## Volume per atom of B2PN (Amm2) as a function of strain along [100] under uniaxial stress

The task is to locate the strain along [100] under uniaxial stress for which the volume per atom of B2PN (Amm2) equals 10.10 Å³, with a tolerance of 0.02 Å³. All runs use LDA in VASP. Calculations are available only at -4.5, -3, -1.5 and 0 %, so the question can be answered only for these settings.

Starting at 0 %, the calculation returns 10.32 Å³. It is known that stretching a crystal usually gives it more volume. With the current value too high, the search therefore continues at -3 %, where the result is 10.11 Å³. This lies within the tolerance, and the search ends.